**Finding the biaxial strain in the (001) plane at which CoNi3B2 (Fmm2) has a given volume per atom**

The task is to find the biaxial strain in the (001) plane at which CoNi3B2 (Fmm2) has a volume per atom of 8.92 Å³. A deviation of 0.01 Å³ is allowed. Each run is a calculation with PBE, done in VASP 6.6.1. The allowed settings are -0.75, 0, +0.75 and +1.5 %. We cannot run a calculation at any other setting.

Start with 0 %. The calculation returns 8.75 Å³. The value so far is too low. We know that stretching a crystal usually gives it more volume. So the next setting is +0.75 %, on the side this points to. It gives 8.83 Å³. Draw a straight line through the last two results. It meets the target near +1.59 %. We run at +1.5 %, the closest setting. The result is 8.91 Å³. This is within the tolerance, so the search ends.

We now collect the runs in one table. They appear in the order in which they were made.

| strain (%) | volume per atom (Å³) |
|---|---|
| 0 | 8.75 |
| 0.75 | 8.83 |
| 1.5 | 8.91 |